**Which strain along [010] under uniaxial stress gives NiPdSi2 (Pmn2_1) the wanted uniaxial stress**

At what strain along [010] under uniaxial stress does the uniaxial stress of NiPdSi2 (Pmn2_1) reach −4.9 GPa, within 0.4 GPa? Calculations with PBEsol in VASP 6.6.1 answer this. No setting other than -2.4, -1.2, +1.2 and +2.4 % is open for a run.

The search starts at −1.2 %. The result there is −2.4 GPa. A value that is too high calls for a change of setting. It is known that more stretching needs more tensile stress. This points to −2.4 %. With −2.4 %, the value is −4.8 GPa. This lies close enough to the target of −4.9 GPa. The search stops after two runs.